Calculations with PBE+D3(BJ) in GPAW are used to determine the pressure at which Al2InP3 (P3m1) attains a volume per atom of 20.965 Å³, to within 0.090 Å³. It should be kept in mind that the available settings are restricted to 0, 2, 4, 6 and 8 GPa, and no calculation can be performed between or beyond them.

We begin at 0 GPa, where the calculation gives 21.921 Å³. It is known that pressure lowers the volume per atom. With the current value too high, this fixes the side on which the search must continue, and the run with 2 GPa returned 21.407 Å³.

A straight line through the last two runs reaches the target at about 3.7 GPa. The nearest available setting is 4 GPa, which gives 20.949 Å³. The value is within the tolerance, so the search stops at this point.